Choosing from crystals that contain titanium on the basis of bulk modulus

The task is to find, among 12 crystals that contain titanium, one with a bulk modulus of 77 GPa to within 7 GPa. Candidates are calculated one by one with PET-OMat-S in UPET.

For each candidate, the formation energy has already been calculated. The values are as follows.

| candidate | structure | formation energy (eV/atom) |
|---|---|---|
| TiCo4Mo | F-43m | -0.12 |
| TiGe3 | Pm-3n | -0.02 |
| ZrHf2TiN4 | Cm | -1.79 |
| NaTiAs | P4/nmm | -0.60 |
| Zr2Ti3MoN6 | Cm | -1.51 |
| Ti3Ta5C4 | P3m1 | -0.55 |
| Hf2Ti2NbN5 | R3m | -1.61 |
| LiTi2 | P6_3/mmc | 0.36 |
| HfTiSi3Ge | Cm | -0.51 |
| Ti5Co11 | P4mm | -0.23 |
| TiNb3Co8 | P3m1 | -0.19 |
| TiNb2Mo3 | P4/mmm | -0.07 |

Within crystals that contain titanium, earlier work shows that a lower bulk modulus is mostly found together with a higher formation energy, and candidates are chosen accordingly.

The first calculation, for TiCo4Mo, yields 196 GPa. The result exceeds the target. The next candidate is therefore LiTi2, whose formation energy is higher at 0.36 eV/atom, and it yields 74 GPa. The result falls within the tolerance of the target, so this is the crystal being sought.